Which of 10 crystals that contain lithium has a volume per atom of 28.15 Å³, within 1.00 Å³? The volume per atom is calculated with PET-OMat-S in UPET, one candidate at a time.

Each candidate's mean atomic mass is known beforehand, as listed below.

```
candidate              mean atomic mass (u)
LiSnBi (half-Heusler)                 111.5
Li2Pd2PtSN8 (C2/m)                     40.4
LiTl2SbI6 (Fm-3m)                     129.9
Li2Ta3NbAg2O12 (R3)                    52.9
LiTlSnSb2 (P-4m2)                     114.7
Li3Al2Pd3 (Pmm2)                       49.3
Ca2LiPt (R3m)                          70.5
Li2VMn3O8 (C2/m)                       25.5
NaLiCu2Te2 (P-3m1)                     68.7
Li4YNbN4 (P2/m)                        26.6
```

Guide for crystals that contain lithium, from earlier results: a higher mean atomic mass mostly comes with a larger volume per atom.

For LiSnBi, the first candidate, the result is 32.41 Å³.

Too high. Next comes Ca2LiPt, with a lower mean atomic mass of 70.5 u, giving 27.71 Å³.

This crystal is the one looked for, found after two runs.